### Screening crystals that contain lithium for a target density of states near the Fermi level

Using CP2K with optB88-vdW, the workflow calculates the density of states near the Fermi level of 8 crystals that contain lithium one by one until it finds a value of 0.47 states/eV per atom, within 0.01 states/eV per atom. The structures used here were relaxed beforehand with PBEsol, a separate method from the one used for the properties. Each candidate's mean atomic mass is already known and serves as a guide. The values are listed below.

| candidate | mean atomic mass (u) |
|---|---|
| LiGa2Ir (Heusler) | 84.65 |
| LiC6 (P6/mmm) | 11.29 |
| LiAl2Pd (Heusler) | 41.83 |
| LiMgPt4 (P-6) | 135.26 |
| Li3Al2 (R-3m) | 14.96 |
| Sr4LiMg (I422) | 63.62 |
| LiAl2Ir (Heusler) | 63.28 |
| Li2GaPt (F-43m) | 69.67 |

Since, among crystals that contain lithium, the density of states near the Fermi level has mostly been higher where the mean atomic mass is higher, the workflow takes this into account when choosing the next candidate.

Starting the search, Li2GaPt is calculated first and gives 0.34 states/eV per atom.

The result falls short of the target, so the search moves to LiGa2Ir, whose mean atomic mass of 84.65 u is higher. It gives 0.40 states/eV per atom.

Since the result lies below the target, a crystal with a higher mean atomic mass is taken next: LiMgPt4, at 135.26 u, which gives 0.46 states/eV per atom.

This crystal satisfies the target within the tolerance, which ends the search after three runs.